Among 14 crystals of space group Fm-3m, we are looking for a maximum zone-centre phonon frequency without LO shift of 797.0 cm⁻¹, within 30.0 cm⁻¹, calculating one candidate after another with PET-OMat-S in UPET. We already have the mean nearest-neighbour distance for all candidates from earlier work, as follows.

| candidate | mean nearest-neighbour distance (Å) |
|---|---|
| Li2GaInI6 | 3.2108 |
| Rb2TeF6 | 2.3476 |
| Cu3Ir | 2.5435 |
| Ti3Sn | 2.8613 |
| Rb2TeI6 | 3.2449 |
| Sr2FeOsO6 | 2.1395 |
| Rb2TiCl6 | 2.6444 |
| LaAl2FeO6 | 2.0301 |
| Ir7W | 2.7463 |
| Li2NbBiO6 | 2.1771 |
| Rb2TeBr6 | 3.0010 |
| GaPb3 | 3.3735 |
| Rb2TeCl6 | 2.8248 |
| Ba2MgTeO6 | 2.1740 |

For crystals of space group Fm-3m, past results suggest that a lower maximum zone-centre phonon frequency without LO shift usually comes with a larger mean nearest-neighbour distance. We pick candidates with that in mind. The first candidate is Cu3Ir, and it gives 212.7 cm⁻¹. That is too low, so we moved to a crystal with a smaller mean nearest-neighbour distance: LaAl2FeO6, at 2.0301 Å. It gives 791.5 cm⁻¹. This crystal meets the target of 797.0 cm⁻¹, which completes the search.